**Search among crystals of space group I-4m2 that contain phosphorus for a target volume per atom**

Which of 8 crystals of space group I-4m2 that contain phosphorus has a volume per atom of 22.54 Å³, within 0.50 Å³? To answer this, we calculated the volume per atom of the candidates one at a time, with rev-vdW-DF2 in CP2K 2026.2. The mean atomic mass of every candidate is already known and is listed in the table below.

| candidate | mean atomic mass (u) |
|---|---|
| AlB2PN2 | 17.9 |
| GaIn2Bi2P | 124.7 |
| Al3AsP2 | 36.3 |
| In2BP3 | 55.6 |
| In3AsP2 | 80.2 |
| In3As2P | 87.5 |
| AlIn2Bi2P | 117.6 |
| Ga2InP3 | 57.9 |

Within crystals of space group I-4m2 that contain phosphorus, earlier results show the mean atomic mass and the volume per atom rising together for the most part, with a higher mean atomic mass mostly meaning a larger volume per atom, and this informed the order of the search.

The first candidate was Al3AsP2, whose volume per atom came out as 21.57 Å³.

The result was too low. We therefore chose a candidate with a higher mean atomic mass, Ga2InP3 with 57.9 u, and obtained 22.58 Å³.

With this result the sought crystal had been found, and no further candidates were examined.